### Finding a crystal with a chosen band gap among crystals that contain aluminium

Among 17 crystals that contain aluminium, I looked for one with a band gap of 4.40 eV, within 0.20 eV. I calculated the band gap with revTPSS in VASP 6.6.1, one candidate at a time. The structures used here had already been relaxed with PBE.

Each candidate is listed below with its mean atomic mass, known in advance.

<table>
<tr><th>candidate</th><th>mean atomic mass (u)</th></tr>
<tr><td>MgAl10In (C2/m)</td><td>34.1</td></tr>
<tr><td>Ta2AlCu (Pmmm)</td><td>113.1</td></tr>
<tr><td>Na2Al2SiAs (P4mm)</td><td>33.8</td></tr>
<tr><td>LuSc3Al2Ga2O12 (R3)</td><td>34.8</td></tr>
<tr><td>Al3InP4 (P-43m)</td><td>40.0</td></tr>
<tr><td>GaAl3N4 (P3m1)</td><td>25.8</td></tr>
<tr><td>CaAlCdSi2 (P3m1)</td><td>47.1</td></tr>
<tr><td>Sc2AlGa3In2O12 (R3)</td><td>37.4</td></tr>
<tr><td>Y4AlPd4Bi (P4/m)</td><td>101.7</td></tr>
<tr><td>Al2O3 (Fdd2)</td><td>20.4</td></tr>
<tr><td>AlGa5P6 (Pm)</td><td>46.8</td></tr>
<tr><td>AlPO4 (P3_121)</td><td>20.3</td></tr>
<tr><td>TaAl3 (I4/mmm)</td><td>65.5</td></tr>
<tr><td>Sc2AlInN4 (Cm)</td><td>36.0</td></tr>
<tr><td>YScAl2O6 (P-3m1)</td><td>28.4</td></tr>
<tr><td>ScAlGa2N4 (Pm)</td><td>33.4</td></tr>
<tr><td>Al3Ga2AsP4 (R3m)</td><td>41.9</td></tr>
</table>

I chose candidates using a trend from earlier results for crystals that contain aluminium. Within this group, a higher mean atomic mass is mostly accompanied by a smaller band gap. The first candidate was Al3InP4. Its band gap came out as 1.77 eV. The result was below the target, so the next run was AlPO4, with its lower mean atomic mass of 20.3 u. It gave 5.85 eV. A straight line through the last two results puts the target at a mean atomic mass of about 27.3 u. Of the candidates left, YScAl2O6 comes nearest with 28.4 u, and it gave 3.78 eV. From a linear estimate through the last two results, the target lies near a mean atomic mass of 26.0 u. The closest remaining candidate is GaAl3N4, at 25.8 u. It gave 3.02 eV. Here GaAl3N4 went the wrong way, contrary to the rule of thumb. Clearly more than the mean atomic mass matters, and I went on from there. Since the result was too low, the next candidate needed a lower mean atomic mass. I chose Al2O3, with 20.4 u, and got 4.40 eV. Since this result is within the tolerance, I stopped here. This is the crystal the search was for.